To find out at which pressure the density of Se (C2/m) equals 6.36 g/cm³ to within 0.02 g/cm³, a series of PBEsol calculations was run in VASP 6.6.1. Only the settings 0, 1.5, 3, 4.5 and 6 GPa were available for the runs.

At 3 GPa, the first calculation gives 6.25 g/cm³. It is known that pressure raises the density. As the current value was too low, this pointed towards 6 GPa, and that run returned 6.47 g/cm³. According to a straight line through the last two points, the target lies at about 4.5 GPa. The nearest setting that can be used is 4.5 GPa, which gives 6.36 g/cm³. This meets the target: at 4.5 GPa the result is 6.36 g/cm³, after three runs in total.